Goal: find which of 11 crystals of three elements comes to a minimum direct gap of 1.088 eV, within 0.100 eV. I ran HSE06 in the unnamed code, one candidate after another.

The volume per atom of each candidate is already known from earlier calculations, and I list it in the table below.

```
candidate,structure,volume per atom (Å³)
Al2In3N5,R3m,13.39
AlAuSe2,I-42d,24.28
MgTiO3,R3c,10.12
Zn3Hg2Se5,Imm2,25.47
ScB3N4,P-43m,7.72
NbTlO4,P2/c,12.70
InCuO2,R-3m,13.71
GaCuSe2,R-3m,22.91
HfPbO3,R3m,14.44
ScCuS2,I-42d,21.29
HfTiO4,I4_1md,11.43
```

In earlier results for crystals of three elements, the minimum direct gap is mostly smaller when the volume per atom is larger. This trend guides the choice.

I started with Al2In3N5, which gives 1.338 eV.

Since the result is above the target, I picked HfPbO3, with a larger volume per atom of 14.44 Å³. Its result is 4.181 eV.

The result for HfPbO3 moved away from the target, against the rule of thumb, so volume per atom is not all that counts. I continued the search. To bring the value down I chose Zn3Hg2Se5, with a larger volume per atom (25.47 Å³). It gives 1.096 eV.

This crystal fits the target within the tolerance, and I stopped the search after three runs.